## GaCuTe2 (I-42d) and strain along [100] under uniaxial stress: a step-by-step search for a wanted band gap

The task is to find the strain along [100] under uniaxial stress at which GaCuTe2 (I-42d) has a band gap of 0.32 eV, give or take 0.01 eV. We use optB88-vdW in SIESTA 5.4.2 and try one setting after another. It is important to know that the atomic positions and cell shapes came from an earlier relaxation with HSE06. Only -1.5, 0, +1.5 and +3 % are available as settings for the runs, and any answer must be chosen from among them.

The first run is made at 0 % and gives a value of 0.35 eV.

That lies above the target, and one run alone cannot tell us the direction. A second run at -1.5 % gives 0.38 eV.

A straight line through the last two runs reaches the target at about +1.5 %. The nearest setting available is +1.5 %, and it gives 0.32 eV.

That result is close enough to the target, 0.32 eV, and the search ends after three runs.